We look for a band gap of 0.71 eV, within 0.10 eV, among 15 crystals that contain scandium. Each candidate is calculated separately. The method is WC, the program FLEUR. The structures used here come from an earlier relaxation with PBE.

Each candidate's mean atomic mass is known in advance. It is listed below.

```
candidate    structure  mean atomic mass (u)
YSc4N5            C2/m                  33.9
LaScAl2O6        P-3m1                  33.4
YSc2Al2InN6         C2                  36.0
ScS          rock salt                  38.5
Y2ScInN4          R-3m                  49.2
ScGaN2            P3m1                  35.7
ScGa2InO6           Cm                  39.5
YScCu2          P4/mmm                  65.2
ScCu         CsCl type                  54.3
Sc2AlN3         I4/mmm                  26.5
YScAl2O6         P-3m1                  28.4
ScTaN2        P6_3/mmc                  63.5
ScInN2            P3m1                  46.9
Sc3InN4           Pmmm                  38.2
LuScAl2O6        P-3m1                  37.0
```

Earlier results for crystals that contain scandium show a pattern. Those with a higher mean atomic mass mostly have a smaller band gap. We use this to choose the next candidate.

1. Our first choice is YSc2Al2InN6. The calculated band gap is 1.46 eV.
2. Too high. We need a higher mean atomic mass, so we take ScGa2InO6 (39.5 u). It gives 1.81 eV.
3. This goes against our guide. The result for ScGa2InO6 is further from the target. Clearly the mean atomic mass does not decide everything. The search goes on. Since the value exceeds the target, the next candidate should have a higher mean atomic mass. This is Y2ScInN4, at 49.2 u, which yields 0.80 eV.

This crystal meets the target of 0.71 eV. The search ends after three runs.